# Screening crystals of four elements for a wanted maximum zone-centre phonon frequency without LO shift

Goal: among 13 crystals of four elements, find one with a maximum zone-centre phonon frequency without LO shift of 244 cm⁻¹ (tolerance 3 cm⁻¹). Each candidate is calculated separately in LAMMPS 22 Jul 2025 at the EAM level. Listed here: volume per atom for every candidate, taken from earlier calculations.

```
candidate,structure,volume per atom (Å³)
AlNi2Cu4Pt,R-3m,12.3
FeNi4Pd2Pt,Pmm2,12.4
Fe3Co2Ni6Pd,Pm,11.5
AlNiCuAg,F-43m,14.3
TaAlCuPt,F-43m,15.5
Fe2Co3Ni2Pt7,P4mm,12.8
Fe3CoNi5Pd3,Pmm2,12.2
Fe2Ni6Pd3Pt,Pmm2,12.4
Fe2CoNi2Pt3,Pmm2,12.2
Fe3NiPdPt,Amm2,12.4
Fe5Co6CuPt2,P4mm,11.5
Co3NiPdPt,Pmm2,12.3
Ti2TaCo8Mo,P3m1,13.0
```

Earlier results for crystals of four elements show that those with a larger volume per atom mostly have a lower maximum zone-centre phonon frequency without LO shift. This guides the choice.

1. For Fe3CoNi5Pd3, taken first, the maximum zone-centre phonon frequency without LO shift is 276 cm⁻¹.
2. Since the value is too high, a crystal with a larger volume per atom is chosen next. This is Ti2TaCo8Mo, with 13.0 Å³, and it gives 403 cm⁻¹.
3. For Ti2TaCo8Mo the value went the wrong way. The volume per atom alone does not decide the outcome. To bring the value down, TaAlCuPt is chosen (volume per atom 15.5 Å³, larger). Result: 220 cm⁻¹.
4. To bring the value up, AlNiCuAg is chosen (volume per atom 14.3 Å³, smaller). Result: 243 cm⁻¹.

It meets the target of 244 cm⁻¹. This is the crystal sought.